To find the share of Si replaced by Ge at which W2MoSi6 (C222) has a lattice parameter b of 7.9716 Å, within 0.0200 Å, a series of PBEsol calculations was run in VASP 6.6.1. Runs can be performed at 0, 16.7, 50, 83.3 and 100 %, and at no settings in between.

We start at 50 %, where the calculation yields 8.1122 Å.

To learn which way the value moves, a second run is made at 16.7 %, since the result so far is too high. This run gives 7.9804 Å. Since this falls within the tolerance, the search is finished.